Picking one of the films that contain cadmium by its surface energy

Which of 16 films that contain cadmium reaches a surface energy of 1.52 J/m², within 0.05 J/m²? We compute candidates one by one using SevenNet-0 in SevenNet. Earlier calculations give the mean nearest-neighbour distance for each candidate, listed in the table below.

```json
[
  {"candidate": "Mg2ZnCdO4(11-20)", "crystal structure": "R-3m", "film": "4.6 Å", "mean nearest-neighbour distance (Å)": 2.0936},
  {"candidate": "Zn3CdHgS5(11-20)", "crystal structure": "R3m", "film": "5.9 Å", "mean nearest-neighbour distance (Å)": 2.3690},
  {"candidate": "CdAg(110)", "crystal structure": "CsCl type", "film": "9.4 Å", "mean nearest-neighbour distance (Å)": 2.9863},
  {"candidate": "Mg4CdO5(010)", "crystal structure": "Immm", "film": "4.4 Å", "mean nearest-neighbour distance (Å)": 2.1530},
  {"candidate": "Al4Cd(10-11)", "crystal structure": "R-3m", "film": "7.5 Å", "mean nearest-neighbour distance (Å)": 2.7806},
  {"candidate": "Zn2CdSeS2(100)", "crystal structure": "Imm2", "film": "8.0 Å", "mean nearest-neighbour distance (Å)": 2.3763},
  {"candidate": "BaCd2P2(10-11)", "crystal structure": "P-3m1", "film": "10.3 Å", "mean nearest-neighbour distance (Å)": 2.7574},
  {"candidate": "Zn2CdO3(010)", "crystal structure": "Imm2", "film": "15.3 Å", "mean nearest-neighbour distance (Å)": 2.0068},
  {"candidate": "MgCdSe2(11-20)", "crystal structure": "R-3m", "film": "5.9 Å", "mean nearest-neighbour distance (Å)": 2.7286},
  {"candidate": "Mg2Cd3Te5(11-20)", "crystal structure": "R3m", "film": "6.9 Å", "mean nearest-neighbour distance (Å)": 2.7858},
  {"candidate": "CdCo2Si(110)", "crystal structure": "P4/mmm", "film": "7.9 Å", "mean nearest-neighbour distance (Å)": 2.4352},
  {"candidate": "CdO(11-20)", "crystal structure": "wurtzite", "film": "3.6 Å", "mean nearest-neighbour distance (Å)": 2.2359},
  {"candidate": "MgCd3Te2Se2(11-20)", "crystal structure": "P3m1", "film": "9.0 Å", "mean nearest-neighbour distance (Å)": 2.6787},
  {"candidate": "Na2CdFeAs2(001)", "crystal structure": "P-4m2", "film": "14.4 Å", "mean nearest-neighbour distance (Å)": 2.8199},
  {"candidate": "Cd4HgO5(001)", "crystal structure": "I4/m", "film": "9.4 Å", "mean nearest-neighbour distance (Å)": 2.3149},
  {"candidate": "CdSiN2(010)", "crystal structure": "Pna2_1", "film": "16.7 Å", "mean nearest-neighbour distance (Å)": 1.8690}
]
```

Among films that contain cadmium, a larger mean nearest-neighbour distance mostly goes with a lower surface energy, according to earlier results. The search uses this to pick candidates. CdAg(110) goes first, with a surface energy of 0.55 J/m². Too low. We pick Cd4HgO5(001) with a smaller mean nearest-neighbour distance of 2.3149 Å and obtain 0.47 J/m². Against expectation, Cd4HgO5(001) takes us further from the target. Clearly the mean nearest-neighbour distance is not the only factor. We carry on. We need a higher value and turn to Zn2CdO3(010), with a smaller mean nearest-neighbour distance of 2.0068 Å. It returns 0.81 J/m². We need a higher value and turn to CdSiN2(010), with a smaller mean nearest-neighbour distance of 1.8690 Å. It returns 1.51 J/m². That matches 1.52 J/m², and the search ends with this crystal after four runs.